Which of 9 crystals that contain niobium has a formation energy of -2.6262 eV/atom, within 0.0900 eV/atom? We calculate the formation energy for one candidate at a time with PBEsol in VASP 6.6.1. From earlier calculations, the candidates have these mean nearest-neighbour distances:

```
candidate    structure  mean nearest-neighbour distance (Å)
Hf2NbN3           Cmcm                                 2.20
TiTaNb2Co4        Amm2                                 2.52
TaNbO4          P2_1/c                                 2.01
Ta3NbS10          Pmm2                                 2.35
NbO2            I4/mmm                                 1.94
ZrHfNbN3          P3m1                                 2.22
HfNb4C2N3          R3m                                 2.20
NbCo3       Cu3Au type                                 2.53
Hf2NbMoN4        P-6m2                                 2.19
```

Earlier results on crystals that contain niobium show mean nearest-neighbour distance and formation energy rising together in most cases. So a larger mean nearest-neighbour distance points to a higher formation energy.

1. The first calculation, for NbCo3, gives a formation energy of -0.2138 eV/atom.
2. The value is too high. Next comes TaNbO4, whose mean nearest-neighbour distance is smaller, at 2.01 Å. It gives -2.6730 eV/atom.

The target was -2.6262 eV/atom, and this crystal meets it. We stop after two runs.